At which biaxial strain in the (110) plane does KLaSn2O6 (P4/mmm) reach a density of 5.961 g/cm³, within 0.010 g/cm³? PBE calculations in VASP answer this. Runs are possible only at -1, 0, +1 and +2 %.

The first run, at 0 %, gives 6.118 g/cm³. Stretching a crystal usually lowers its density. With the value too high, the search moves to +1 %, which gives 6.039 g/cm³.

A straight line through the last two runs reaches the target near +2.0 %. The nearest available setting, +2 %, gives 5.961 g/cm³. This is within the tolerance of the target, so the search ends.

The table lists every run above in order of execution.

\begin{tabular}{lr}
\hline
strain (\%) & density (g/cm³) \\
\hline
0 & 6.118 \\
1 & 6.039 \\
2 & 5.961 \\
\hline
\end{tabular}